A target formation energy among crystals that contain zirconium

The question here is which of 16 crystals that contain zirconium has a formation energy of -0.8494 eV/atom, within 0.1000 eV/atom. The formation energy is calculated with r2SCAN in VASP, one candidate at a time. Earlier calculations provide the mean nearest-neighbour distance for all candidates. They are collected here.

| candidate | structure | mean nearest-neighbour distance (Å) |
|---|---|---|
| Zr4CN3 | Cmmm | 2.3001 |
| Zr4Ta2CN5 | P3m1 | 2.2744 |
| Mg4ZrSnO8 | P2/m | 2.0303 |
| ZrMo2N3 | Cmc2_1 | 2.1758 |
| ZrHfMo2Si2 | Pmc2_1 | 2.5884 |
| CaZrN2 | R-3m | 2.3184 |
| Zr2HfW3N6 | P3 | 2.0981 |
| Zr3TiO8 | P4/mmm | 2.1683 |
| ZrHfNi8As4 | Cmmm | 2.3973 |
| ZrNb7N8 | Cmmm | 2.1853 |
| Sr3Zr2PbO9 | P4/mmm | 2.2521 |
| KSrZrNbO6 | P4/nmm | 2.1738 |
| ScZr5GaTe2 | Amm2 | 2.8509 |
| ZrSi3O8 | Fmm2 | 1.6379 |
| Zr4HfN5 | R-3m | 2.2732 |
| ZrNbPb2O6 | R3m | 2.1358 |

We rely on a trend seen in earlier results for crystals that contain zirconium. Those with a larger mean nearest-neighbour distance mostly have a higher formation energy.

First we calculate Zr4HfN5, which gives -1.9947 eV/atom. Too low. Moving to a larger mean nearest-neighbour distance, the search takes ZrHfMo2Si2, at 2.5884 Å, which returns -0.7525 eV/atom. This is the crystal we were looking for, and the search ends here.